We want to know at which strain along [001] under uniaxial stress the density of ZrHfSe4 (I-4m2) comes to 6.26 g/cm³, allowing a deviation of 0.02 g/cm³. Calculations with PBEsol in GPAW give the answer. The set of allowed settings is limited to -3, -1.5, 0, +1.5 and +3 %.

A first calculation at -3 % yields 6.60 g/cm³.

We know that stretching a crystal usually lowers its density. With the current value too high, this points to 0 % as the next setting, which gives 6.42 g/cm³.

From the last two runs, a linear estimate gives about +2.7 %. The run at +3 %, the nearest setting available, yields 6.26 g/cm³.

Since this is close enough to 6.26 g/cm³, the search is complete.